Among 9 crystals that contain gallium, which reaches a band gap of 2.62 eV to within 0.10 eV? Calculations with VASP 6.6.1 at the PBEsol level, one crystal at a time, decide it. Structures were relaxed beforehand with PBE. Listed below is the mean atomic mass of each candidate, already known:

```
candidate           mean atomic mass (u)
YGa3O6 (R3)                           39
Ca6GaN5 (P6_3/mcm)                    32
Sr6GaN5 (P6_3/mcm)                    55
Sc2AlGaB2N6 (Cm)                      24
LuGaIn2O6 (R3)                        57
Y2Ga5In (I4/mmm)                      80
MnGa4 (Im-3m)                         67
AlGa3Bi2As2 (Pm)                     100
Al2Ga3Fe5 (C2/m)                      54
```

For crystals that contain gallium, earlier results mostly pair a higher mean atomic mass with a smaller band gap, and this guides the search. First up is MnGa4: 0.00 eV. Since the value is too low, we pick Sc2AlGaB2N6 with its lower mean atomic mass (24 u) and obtain 2.63 eV. The target, 2.62 eV, is met within tolerance, so the search ends with this crystal after two runs.